The density of crystals of space group P6_3/mmc that contain nitrogen: a search for a target value

Our question: which of 10 crystals of space group P6_3/mmc that contain nitrogen has a density of 2.439 g/cm³, within 0.200 g/cm³? We calculate the density for one candidate at a time, with PBE in VASP.

Below is the known mean atomic mass of each candidate.

```json
[
  {"candidate": "CaZrN", "mean atomic mass (u)": 48.44},
  {"candidate": "Mg3TiN3", "mean atomic mass (u)": 23.26},
  {"candidate": "Al2InN3", "mean atomic mass (u)": 35.13},
  {"candidate": "HfAl2N3", "mean atomic mass (u)": 45.75},
  {"candidate": "Mg2Si3N", "mean atomic mass (u)": 24.48},
  {"candidate": "Ni2N", "mean atomic mass (u)": 43.80},
  {"candidate": "SiN", "mean atomic mass (u)": 21.05},
  {"candidate": "YN", "mean atomic mass (u)": 51.46},
  {"candidate": "ZnGeN", "mean atomic mass (u)": 50.67},
  {"candidate": "ZrAl2N3", "mean atomic mass (u)": 31.20}
]
```

We can use a trend seen in crystals of space group P6_3/mmc that contain nitrogen. Those with a higher mean atomic mass mostly have a higher density.

1. Candidate one is YN, with a result of 4.959 g/cm³.
2. Above the target, so the next candidate should have a lower mean atomic mass. ZrAl2N3, at 31.20 u, gives 5.130 g/cm³.
3. ZrAl2N3 did not behave as the rule of thumb predicts. Its result lies further from the target. So more than the mean atomic mass is at play. On to the next step. Since the value exceeds the target, the next candidate should have a lower mean atomic mass. This is SiN, at 21.05 u, which yields 2.521 g/cm³.

So this is the crystal that matches the target of 2.439 g/cm³. The search ends.